The goal is the pressure that brings the mean nearest-neighbour distance of Mg3ZnO4 (Pm-3m) to 2.079 Å, within 0.003 Å. We calculate with PBEsol in the unnamed code. For this question, the data set offers runs at 0, 5, 10, 15 and 20 GPa and nowhere else.

At 15 GPa, the first calculation yields 2.061 Å. So far the result is too low. Because pressure usually brings the atoms closer together, the next run uses 10 GPa and obtains 2.077 Å. That matches the target of 2.079 Å within the tolerance, and the search ends after two runs.